**How the strain along [111] under uniaxial stress is chosen to give W (bcc) a wanted density**

In this example, the strain along [111] under uniaxial stress is sought at which the density of W (bcc) reaches 19.85 g/cm³, within 0.01 g/cm³. The question is answered by calculations with EAM in LAMMPS 22 Jul 2025. Runs are restricted to a fixed set of settings, namely -2.25, -1.5, -0.75 and 0 %.

To begin with, a calculation is made at −2.25 %. It gives 19.92 g/cm³. A value that is too high has been obtained. As stretching a crystal usually lowers its density, the next run is made at −1.5 %. This run yields 19.85 g/cm³. This is within the tolerance, so the search is complete.